Screening films with (001) faces by ionisation energy

Aim: among 13 films with (001) faces, find one with an ionisation energy of 6.168 eV, within 0.100 eV. Candidates are calculated one by one with PBE in the unnamed code. Each candidate has a known mean nearest-neighbour distance from earlier calculations. They are as follows.

| candidate | crystal structure | film | mean nearest-neighbour distance (Å) |
|---|---|---|---|
| Ba2MnO3(001) | C2/c | 19.0 Å | 2.2097 |
| MgO(001) | rock salt | 4.3 Å | 2.1254 |
| KSbSe2(001) | P2/c | 6.3 Å | 2.7434 |
| ScN(001) | rock salt | 11.3 Å | 2.2044 |
| SiO2(001) | rutile | 16.2 Å | 1.7375 |
| Mg3Zn2O5(001) | Immm | 15.1 Å | 2.0923 |
| MnMoO4(001) | P2/c | 7.5 Å | 1.8397 |
| TiO2(001) | I4_1/amd | 19.4 Å | 1.9448 |
| SrMgO2(001) | Pnma | 17.1 Å | 2.1211 |
| Si2SnO6(001) | – | 8 Å, Sn at the surface | 1.8082 |
| Pb3Se2S(001) | Immm | 13.0 Å | 2.8676 |
| In2MoO6(001) | P4_2/mnm | 19.3 Å | 1.9777 |
| MgGeO3(001) | C2/m | 5.7 Å | 1.8020 |

Among films with (001) faces, a larger mean nearest-neighbour distance has mostly gone with a lower ionisation energy in earlier results. The search uses this as a guide, within films with (001) faces.

Starting with SiO2(001), the result is 6.669 eV. Too high. The next candidate should have a larger mean nearest-neighbour distance, so TiO2(001) (1.9448 Å) is tried. It gives 6.236 eV. Having found the crystal that meets the target, the search stops after two runs.